### K2MgHfO4 (C2/m): the strain along [001] under uniaxial stress that gives a wanted volume per atom

Question: which strain along [001] under uniaxial stress gives K2MgHfO4 (C2/m) a volume per atom of 14.22 Å³, to within 0.02 Å³? Runs with SIESTA at the PBE level settle it. The possible settings are -2, -1, 0, +1 and +2 %, and no others.

First result: 14.04 Å³, at 0 %. With the value too low and given that stretching a crystal usually gives it more volume, the search continues at +1 %: 14.12 Å³. From a straight line through the last two runs, the estimate is +2.3 %. The run at +2 %, nearest to it, gives 14.21 Å³. The result is within tolerance, which ends the search after three runs.